# Steering the electron affinity of BiSbS3 (single layer) with the biaxial strain in its plane

The goal is to find the biaxial strain in its plane at which the electron affinity of BiSbS3 (single layer) comes to 5.210 eV, give or take 0.007 eV. The tool for this is PBEsol, run in VASP. Runs were possible at a fixed set of values, namely 0, +0.8, +1.6 and +2.4 %.

We start at +0.8 %. The result is 5.166 eV. That is too low. A single run does not show which way to go, so a second run follows at +1.6 %. It gives 5.213 eV. The value falls within the tolerance. With two runs, the search is complete. An exact 5.210 eV would lie at about +1.549 %, if we interpolate between the runs.